Using PET-MAD-S 1.6 in UPET, we search for the biaxial strain in the (001) plane at which the volume per atom of ScAlN2 (P4/mmm) equals 10.234 Å³, give or take 0.030 Å³. Since calculations could be done at -2, -1, 0, +1 and +2 % only, the question must be answered among these values.

The search opens with a run at +1 %, which gives 10.095 Å³. With the value too low, the relevant fact is that stretching a crystal usually gives it more volume. Accordingly the next run uses +2 %, giving 10.238 Å³. This is within the tolerance, so the search ends here.